Runs with PBEsol in VASP are used to find the share of Ga replaced by Sn at which Ga2O3 (C2/m) has a distance to the site's neighbours of 2.038 Å, to within 0.009 Å. Calculations are available only at the following settings: 0, 8.33, 12.5 and 25 %.

The first setting tried is 12.5 %, and the value there is 2.015 Å. This is too low, and one run does not show which way to move, so a second run is made at 8.33 %. It gives 2.009 Å. A straight line through the last two runs reaches the target at about 28.5 %. The nearest available setting is 25 %, which gives 2.038 Å. The result agrees with the target of 2.038 Å within the tolerance, so the search stops here.